### Searching among crystals that contain arsenic for a given effective hole mass

Which of 12 crystals that contain arsenic has an effective hole mass of 0.180 mₑ, within 0.006 mₑ? The effective hole mass is calculated with r2SCAN in VASP, one candidate at a time. Previous calculations provide the minimum direct gap for each candidate, shown in the table.

| candidate | minimum direct gap (eV) |
|---|---|
| Al2GaAs2P (I-4m2) | 1.8 |
| Al5Sb2As2P (R3m) | 1.0 |
| In8As5P3 (P2) | 0.4 |
| AlInAsP (Pm) | 1.5 |
| Al4AsP3 (P-43m) | 1.6 |
| BaHfAs2O8 (P-3m1) | 4.7 |
| Ga3AlAs4 (Cm) | 1.1 |
| Al3As2P (I-4m2) | 2.2 |
| Al5As4P (Cm) | 2.3 |
| Al8Ga2Sb5AsP4 (C2) | 1.1 |
| Ga6AsP5 (C222) | 1.8 |
| Ga6SbAs2P3 (Cm) | 0.8 |

Guide for the choice: in earlier results for crystals that contain arsenic, the effective hole mass was mostly larger where the minimum direct gap was larger. The calculation for Al3As2P, the first candidate, yields 0.299 mₑ. The value exceeds the target, so the next candidate has a smaller minimum direct gap. Ga6AsP5, at 1.8 eV, gives 0.211 mₑ. A straight line through the last two results gives a target minimum direct gap of about 1.7 eV. Al4AsP3, at 1.6 eV, is the closest one left and yields 0.339 mₑ. With Al4AsP3 the result moved the wrong way, which shows that the minimum direct gap does not account for everything. Since that is too high, Ga3AlAs4, with a smaller minimum direct gap of 1.1 eV, is next. Result: 0.182 mₑ. This crystal matches the target value 0.180 mₑ, so the search stops after four runs.